At which biaxial strain in the (0001) plane does the mean nearest-neighbour distance of KNaCl2 (P-3m1) reach 2.9471 Å, within 0.0020 Å? We answer this with rev-vdW-DF2 calculations in CP2K 2026.2. Keep in mind that runs can be done at -0.75, 0, +0.75 and +1.5 % and nowhere in between.

At 0 %, the first result is 2.9253 Å.

So far the result is too low. We know that stretching a crystal usually moves its atoms apart, so we move to +1.5 % and get 2.9468 Å.

That is close enough to 2.9471 Å, so we stop.